### Finding the biaxial strain in the (0001) plane at which NbSiC2 (P3m1) attains a chosen density

At what biaxial strain in the (0001) plane does NbSiC2 (P3m1) reach a density of 4.94 g/cm³, within 0.01 g/cm³? I addressed this with a series of PBE calculations in GPAW 26.7.0. Calculations can be carried out only at the following settings: -2, -1, 0, +1 and +2 %.

I began at -2 % and obtained 5.02 g/cm³. The value obtained so far was too high. Since stretching a crystal usually lowers its density, I chose -1 % as the next setting, which gave 4.95 g/cm³. The value at -1 %, 4.95 g/cm³, satisfies the target. This required two runs altogether.